The question here is at which biaxial strain in the (001) plane the density of PtGe (Pnma) reaches 13.088 g/cm³, within 0.010 g/cm³. I answered it with MACE-MPA-0 calculations in MACE. I should say that runs are possible at -0.8, 0, +0.8 and +1.6 % and at nothing in between.

I started at -0.8 %, which gave 13.334 g/cm³. The value so far is too high. Since stretching a crystal usually lowers its density, the next setting belongs on the side that corrects this, so I tried 0 %, which gives 13.249 g/cm³. The linear estimate from the two latest runs is about +1.52 %. At +1.6 %, the nearest setting available, the result was 13.089 g/cm³. This result is close enough to 13.088 g/cm³, so no further runs are needed. The search took three runs in total.